Which of 12 crystals of space group P-62m has a density of 10.576 g/cm³, within 0.300 g/cm³? The density is calculated with PBE in VASP, one candidate at a time.

The table below lists the mean atomic mass of every candidate, known beforehand.

```
candidate   mean atomic mass (u)
Co9Rh2Ir                   77.37
Ti3P2Te3                   73.54
Ti12Si4BC                  39.42
PdPtSi                    109.86
Cs5AgS3                    96.51
BaLiBi                    117.75
YAlPd                      74.10
Co9RhIr2                   84.81
ScHf5                     156.23
Ti3P2S3                    37.72
PrPtSn                    151.57
Ca3Hg3AsP2                 95.43
```

For crystals of space group P-62m, earlier results link mean atomic mass and density: where the mean atomic mass is higher, the density is mostly higher. This trend guides the choice.

The calculation for Ca3Hg3AsP2, the first candidate, gives 6.650 g/cm³.

The result is too low. With a higher mean atomic mass of 151.57 u, PrPtSn is next and gives 10.816 g/cm³.

This is the crystal sought. It was found after two runs.